Pressure as a control parameter for the band gap of Sn2Se3S (P-3m1)

Calculations with PBE+D3(BJ) in GPAW 26.7.0 are used to locate the pressure at which Sn2Se3S (P-3m1) has a band gap of 0.35 eV, within 0.01 eV. Calculations are available only at 0, 0.5, 1 and 1.5 GPa.

A first calculation at 0 GPa yields 0.53 eV.

A value that is too high at the extreme setting of the range leaves only one direction open. The search continued with 0.5 GPa and obtained 0.47 eV.

A straight line through the previous two results crosses the target at about 1.50 GPa. Taking the nearest available setting, 1.5 GPa, yields 0.35 eV.

With this result inside the tolerance, the search is complete.